The biaxial strain in the (001) plane is adjusted until the band gap of BaSrTi2O6 (Fm-3m) lies within 0.005 eV of 2.182 eV. Each run uses r2SCAN as implemented in GPAW. The calculations are available only at the following settings: 0, +0.5, +1 and +1.5 %.

At 0 %, the result is 2.215 eV. The first run was made at an extreme setting. Its result was too high. This left only the settings on one side as candidates. The next choice was +1 %, which gave 2.152 eV.

A straight line through the last two runs reaches the target at about +0.52 %. The nearest available setting is +0.5 %, which gives 2.184 eV. This result lies within the tolerance, so the search ends here.